Here the pressure is varied until the lattice parameter a of Ag6AsPS6 (R3) lies within 0.0040 Å of 10.5019 Å. Every run uses PBEsol and the program GPAW. Only the settings 0, 0.5, 1 and 1.5 GPa can be computed. Intermediate values are not available.

The first run, at 0 GPa, gives 10.5726 Å. As the current value is too high and pressure usually shortens the lattice parameters, the search moves to 1 GPa. This gives 10.5194 Å. Drawing a straight line through the two most recent results, we expect the target near 1.33 GPa. We therefore run at 1.5 GPa, the closest setting to hand, and obtain 10.5016 Å. With 10.5016 Å at 1.5 GPa, the target of 10.5019 Å is met. In total three runs were needed.

The table that follows lists each run in turn, in the order in which it was made.

| pressure (GPa) | a (Å) |
|---|---|
| 0 | 10.5726 |
| 1 | 10.5194 |
| 1.5 | 10.5016 |